Which of 13 crystals of space group P3m1 has a minimum direct gap of 3.03 eV, within 0.10 eV? We calculate the minimum direct gap for one candidate at a time with GLLB-SC in GPAW. Before these calculations, all structures had been relaxed with PBE. Known mean atomic mass of each candidate:

```
candidate    mean atomic mass (u)
Zn5CdS6                        53
Cd5PbSe6                      104
ZnCd3Se4                       90
Na3Li3Sb2                      42
Zn3Te2Se                       88
MgZnHgTe3                     112
Zn2TeSe                        84
ScGaIn2N4                      50
Sc3Al2BN6                      24
Al2InP3                        44
MgCd3Te2Se2                    97
SiGe5                          65
ZnBeS2                         35
```

For crystals of space group P3m1, earlier results link the two properties. Those with a higher mean atomic mass mostly have a smaller minimum direct gap. The next candidate is chosen on this basis.

1. First candidate: ScGaIn2N4. Result: 1.71 eV.
2. The result is below the target. Next is Sc3Al2BN6, whose mean atomic mass is lower, at 24 u. It gives 4.64 eV.
3. A straight line through the last two results points to a mean atomic mass of about 38 u. So ZnBeS2, with 35 u, is next. This gives 4.88 eV.
4. The result for ZnBeS2 does not follow the rule of thumb. So mean atomic mass does not explain everything. The search continues. To bring the value down, a crystal with a higher mean atomic mass is chosen: Al2InP3, at 44 u. It gives 2.98 eV.

This crystal meets the target of 3.03 eV. The search ends here.